**On the pressure at which Cs2NaLaCl6 (P4/mmm) attains a prescribed mean nearest-neighbour distance**

Calculations with MACE, using MACE-MPA-0, are employed to determine the pressure at which the mean nearest-neighbour distance of Cs2NaLaCl6 (P4/mmm) equals 2.779 Å to within 0.009 Å. Calculations are, however, available only at 0, 2, 4, 6 and 8 GPa, so the answer must be drawn from these settings alone.

At 0 GPa, the calculation yields 3.006 Å. It is known that pressure usually brings the atoms closer together. As the result obtained so far is too high, the search moves accordingly to 2 GPa, where the value is 2.931 Å. Drawing a straight line through the two most recent results, one expects the target at roughly 6.1 GPa. At 6 GPa, the nearest available setting, the value is 2.799 Å. The last step went in the right direction but not far enough, so the next run is at 8 GPa, further on. It gives 2.754 Å. Although the target of 2.779 Å is bracketed by the results for 6 GPa and 8 GPa, two neighbouring settings, it is not matched within the tolerance by either. The best available is 6 GPa, at 2.799 Å. A linear estimate places the target at about 6.9 GPa.